Target: an estimated Vickers hardness of 13.27 GPa, within 0.40 GPa, among 16 crystals that contain aluminium. Each candidate is calculated in turn with PET-MAD-S 1.6 in UPET. The candidates and their formation energy, taken from earlier calculations:

```
candidate       structure  formation energy (eV/atom)
AlGa2Sb2P            P3m1                       -0.26
Al3GaSbAs3             Pm                       -0.47
Al5As4P               R3m                       -0.63
AlBSbAs              Pmm2                        0.08
AlGa4Sb5            I-4m2                       -0.24
AlIn5SbAs3P2           P1                       -0.37
AlGa2In4As7            C2                       -0.42
AlGaIn2Sb4            R3m                       -0.22
Al6As5P                Pm                       -0.63
Al3GaPN3               Cm                       -0.98
Al2PN              Pmc2_1                       -0.96
Al3Ga2InPN5            Cm                       -0.75
Al4In2As5P             Pm                       -0.53
Al2GaSbAs2          I-4m2                       -0.41
Al7Sb5As2             R3m                       -0.33
Al2GaIn2Sb3As2         Pm                       -0.31
```

Among crystals that contain aluminium, a higher formation energy has mostly gone with a lower estimated Vickers hardness in earlier results. The choice is guided by this.

The first candidate is AlGa4Sb5, with an estimated Vickers hardness of 4.16 GPa. Since the last value falls short of the target, a candidate with a lower formation energy is chosen. Al3GaPN3 (-0.98 eV/atom) gives 13.40 GPa. This crystal matches the target, so the search is stopped. Total: two runs.